WMoO6 (P2_1/m): adjusting the strain along [010] under uniaxial stress to reach a set effective electron mass

The task in this exercise is to find the strain along [010] under uniaxial stress that brings the effective electron mass of WMoO6 (P2_1/m) to 0.569 mₑ, to within 0.005 mₑ, using rev-vdW-DF2 as implemented in Quantum ESPRESSO. Calculations are available only at the following settings: -2.4, -1.6, -0.8 and 0 %.

Starting at 0 %, the calculation yields 0.507 mₑ. Here the first result is too low, and it came from an extreme setting. That leaves settings on one side only. Taking -1.6 % next, we obtain 0.570 mₑ. With this result inside the tolerance, the search ends after two runs. An interpolated estimate for exactly 0.569 mₑ is about -1.575 %.